Which of 15 crystals that contain antimony has a minimum direct gap of 0.588 eV, within 0.040 eV? We calculate the minimum direct gap for one candidate at a time with LAK in VASP 6.6.1. The structures were relaxed beforehand with PBE+D3(BJ). The table gives the known mean atomic mass of each candidate.

```
candidate    structure  mean atomic mass (u)
Bi2Sb2Te3S3         Cm                114.05
Sb2Te3            Pnma                125.26
Sb2As2Te3S3         Cm                 87.23
BiSb3Se6           R3m                104.81
Sb2Se3            C2/m                 96.09
BiSbS3              Cm                 85.38
Sc2Sb2Te3S3         Cm                 81.24
BiSb3Te5S          R3m                124.43
Sb2S3             Pnma                 67.94
BiSb3S6            R3m                 76.66
BiSbS3             R3m                 85.38
Sb2Te2Se           R3m                115.54
SbSeS             C2/m                 77.60
Sb4Se5S         Pmn2_1                 91.40
BiSbSe3            R3m                113.53
```

Earlier results on crystals that contain antimony show mean atomic mass and minimum direct gap moving in opposite directions in most cases. So a higher mean atomic mass points to a smaller minimum direct gap.

We start with Bi2Sb2Te3S3, which gives 0.433 eV. The value is too low. Next comes BiSb3Se6, whose mean atomic mass is lower, at 104.81 u. It gives 0.229 eV. The result for BiSb3Se6 moved away from the target, against the rule of thumb. So mean atomic mass is not all that counts. The search goes on. Since the value is too low, the next candidate has a lower mean atomic mass. That is Sb4Se5S, with 91.40 u. Its result is 1.178 eV. Assuming a straight line through the last two results, the target lies at a mean atomic mass of about 99.74 u. We pick Sb2Se3, whose mean atomic mass of 96.09 u is closest, and get 0.590 eV. So this crystal is the one. The search took four runs.